**Finding the biaxial strain in the (0001) plane at which Ba2TaBiO6 (R-3) reaches a set mean nearest-neighbour distance**

At which biaxial strain in the (0001) plane does the mean nearest-neighbour distance of Ba2TaBiO6 (R-3) reach 2.1898 Å, within 0.0020 Å? I answer this with PBE calculations in VASP 6.6.1. The workflow only runs at a fixed set of settings, so I can choose among -2, -1, 0, +1 and +2 % and no other values.

My first run is at 0 % and gives 2.1979 Å. The value so far is too high. Since stretching a crystal usually moves its atoms apart, I moved to -2 %, which gave 2.1813 Å.

From the last two runs, a linear estimate gives roughly -1.0 %. I use -1 %, as close as the settings allow, and get 2.1889 Å. This result is close enough to the target of 2.1898 Å, and I end the search after three runs.

For reference, here are all the runs from this workflow in the order in which they were carried out.

| strain (%) | mean nearest-neighbour distance (Å) |
|---|---|
| 0 | 2.1979 |
| -2 | 2.1813 |
| -1 | 2.1889 |